Dependence of the transverse strain of In2BAs3 (P3m1) on the strain along [0001] under uniaxial stress and search for a target value

Runs at different values of the strain along [0001] under uniaxial stress were performed with MACE-MPA-0 in MACE in order to bring the transverse strain of In2BAs3 (P3m1) to 0.14 %, within 0.03 %. The set of settings for which runs are possible is limited to -1, -0.5, +0.5 and +1 %.

The first calculation, at -1 %, gives 0.28 %. The last value was found to be too high. This points to the side of -0.5 %, because a crystal that is stretched in one direction usually shrinks across it, and a value of 0.14 % was obtained with that setting. This is within the tolerance of the target, 0.14 %, and the search was ended after two runs.